**A crystal with a target elastic constant C12 among crystals of four elements**

Which of 9 crystals of four elements has an elastic constant C12 of 83 GPa, within 5 GPa? I calculated the elastic constant C12 for one candidate at a time, using SevenNet-l3i5+D3(BJ) in SevenNet 0.13.0.

The mean nearest-neighbour distance for each candidate, from earlier calculations:

```
candidate     structure  mean nearest-neighbour distance (Å)
ScAlGa2O6            R3                                 1.93
Cs2SnI3Cl3          R3m                                 2.92
GaInCu2O4         P-6m2                                 1.91
Ba2HfTiSe6        Fm-3m                                 2.74
Mg2AlGa3O8         R-3m                                 1.96
Ba5Ta2Nb2O15      P-3m1                                 2.11
ScInCdO4            R3m                                 2.12
Mg2HfTiO6            R3                                 1.97
HfTiZn2O6            R3                                 1.97
```

In earlier results for crystals of four elements, the elastic constant C12 was mostly lower where the mean nearest-neighbour distance was larger. I took this as the guide for the search. First candidate: Mg2HfTiO6, giving 139 GPa. The result is above the target, so I took ScInCdO4, with a larger mean nearest-neighbour distance of 2.12 Å. It gives 127 GPa. A linear estimate through the last two results puts the mean nearest-neighbour distance at about 2.67 Å. The nearest remaining crystal, Ba2HfTiSe6 at 2.74 Å, gives 38 GPa. No crystal was found. Given the results so far and the rule that set the order of the search, the window for the mean nearest-neighbour distance is 2.12 Å to 2.74 Å. None of the remaining candidates lies in that window. The closest result: ScInCdO4, with 127 GPa.